For Ga2AsP (P-4m2), the biaxial strain in the (001) plane is varied until the volume per atom comes within 0.04 Å³ of 22.43 Å³. All runs use PBE in VASP. Only -1.6, -0.8, 0, +0.8 and +1.6 % can be used as settings.

Starting at 0 % gives a value of 22.24 Å³.

So far the result is too low. Since stretching a crystal usually gives it more volume, the search moves to +0.8 %. The value there is 22.44 Å³.

This lies close enough to the target of 22.43 Å³. The search stops after two runs.